### Searching crystals with the half-Heusler structure for a target minimum direct gap

This section searches 14 crystals with the half-Heusler structure for a minimum direct gap of 1.452 eV within 0.050 eV. Each candidate is calculated in turn with r2SCAN in VASP. Earlier calculations give the volume per atom of each candidate, as the following table lists.

| candidate | volume per atom (Å³) |
|---|---|
| HfNF | 11.171 |
| TiCoSb | 16.719 |
| TiPtGe | 17.545 |
| ZrNiSn | 19.056 |
| TiPdSi | 16.655 |
| TiNiSi | 14.193 |
| HfRhAs | 18.330 |
| VFeSb | 15.880 |
| BaSrSi | 40.131 |
| VCoSi | 12.995 |
| TaAlPt | 18.320 |
| TaIrSi | 17.302 |
| TaTlPt | 20.631 |
| NbCoSi | 14.598 |

Among crystals with the half-Heusler structure, a larger volume per atom mostly goes with a smaller minimum direct gap, according to earlier results. The search uses this to pick the next candidate. We begin with TaAlPt, which gives 0.825 eV. We continue with TiNiSi, whose volume per atom is smaller at 14.193 Å³, because the last result is too low. This yields 1.540 eV. From a linear estimate through the last two results, the target lies at a volume per atom of about 14.701 Å³. The closest remaining crystal, NbCoSi (14.598 Å³), gives 1.457 eV. The result matches the target within the tolerance, which identifies this crystal as the one sought.